**Selecting from crystals that contain arsenic by Debye temperature**

The target is a Debye temperature of 237.20 K within 10.00 K. Candidates are 9 crystals that contain arsenic, calculated successively with PBEsol in the unnamed plane-wave code.

The table gives the known mean atomic mass of every candidate.

| candidate | structure | mean atomic mass (u) |
|---|---|---|
| AlGa5As3P2N | Pm | 56.4 |
| GaIn2As2N | I-4m2 | 77.2 |
| Ga3As2PO12 | C2 | 32.3 |
| Ca4In4Sb3As | R3m | 88.3 |
| Ga6As5N | P31m | 67.2 |
| In6AsN5 | P31m | 69.5 |
| GaInAs2 | R3m | 83.6 |
| Al5AsN4 | I-4 | 26.6 |
| Mg2Sb3AsO12 | Cmm2 | 37.8 |

Guided by earlier results, in which crystals that contain arsenic with a higher mean atomic mass mostly show a lower Debye temperature, the search proceeds accordingly.

1. First, GaIn2As2N is calculated: 286.10 K.
2. Since the value lies above the target, we turn to GaInAs2, whose mean atomic mass is higher at 83.6 u. It gives 273.95 K.
3. The value is too high. Ca4In4Sb3As, with a higher mean atomic mass (88.3 u), gives 236.25 K.

This is the crystal sought, found after three runs.